Among 11 sheets that contain scandium, the aim is to find one whose minimum direct gap equals 0.580 eV to within 0.040 eV. Candidates are calculated one after another with PBE+D3(BJ) in VASP 6.6.1.

Earlier calculations provide the mean nearest-neighbour distance for all candidates. These values are collected below.

```
candidate                    form  mean nearest-neighbour distance (Å)
ScBi2SbTe6               2 layers                                2.969
LaScTe3              single layer                                2.877
ScNbP2Br2            single layer                                2.511
ScBiS3               single layer                                2.545
Sc2Sb2Te5Se          single layer                                2.883
ScAgBr4                  2 layers                                2.678
ScInS3               single layer                                2.510
ScBiSb2Te6               2 layers                                2.956
Sc2Te2Se     parallel, Te over Sc                                2.775
ScAsTeSe2            single layer                                2.719
ScGaO3               single layer                                1.905
```

For sheets that contain scandium, earlier results indicate that the mean nearest-neighbour distance and the minimum direct gap mostly move in opposite directions: a larger mean nearest-neighbour distance tends to accompany a smaller value of minimum direct gap. The choice of candidates follows this. Starting with ScBiS3, the minimum direct gap is found to be 2.234 eV. This result is too high, so the next candidate has a larger mean nearest-neighbour distance: ScBi2SbTe6, with 2.969 Å. It gives 0.598 eV. The crystal therefore meets the requirement, and no further candidate is examined.